**Screening films that contain yttrium for a chosen ionisation energy**

This section searches 14 films that contain yttrium for an ionisation energy of 7.7 eV, within 0.1 eV. Each candidate is calculated in turn with r2SCAN in VASP. Earlier calculations give the band gap for every candidate. They are listed below.

\begin{tabular}{lrrr}
\hline
candidate & crystal structure & film & band gap (eV) \\
\hline
CsYHgSe3(110) & Cmcm & 12.2 Å & 2.34 \\
YSc2InN4(100) & I4/mmm & 9.3 Å & 1.38 \\
YPO4(110) & I4\_1/amd & 12.2 Å & 5.54 \\
NaYS2(11-20) & R-3m & 6.0 Å & 2.04 \\
YWN3(001) & C2/c & 5.8 Å & 2.01 \\
LaY3O6(11-20) & P3m1 & 5.6 Å & 3.05 \\
Y2GaInN4(11-20) & R-3m & 5.0 Å & 0.26 \\
PaYO4(110) & I4\_1/amd & 3.8 Å & 3.41 \\
YTlS2(11-20) & R-3m & 7.9 Å & 2.17 \\
YOF(100) & P4/nmm & 3.8 Å & 4.75 \\
YAlO3(11-20) & R-3c & 7.9 Å & 4.63 \\
Y2ScAlO6(11-20) & P-6m2 & 5.3 Å & 3.44 \\
YN(001) & rock salt & 14.6 Å & 0.60 \\
RbYS2(11-20) & R-3m & 6.1 Å & 2.17 \\
\hline
\end{tabular}

Among films that contain yttrium, a larger band gap mostly goes with a higher ionisation energy. The search uses this to pick candidates. A first calculation for Y2ScAlO6(11-20) yields an ionisation energy of 5.0 eV. This result is too low. A crystal with a larger band gap is therefore next. This is YPO4(110), with a band gap of 5.54 eV. It gives 7.7 eV. The result matches the target of 7.7 eV within the tolerance. The search ends with this crystal.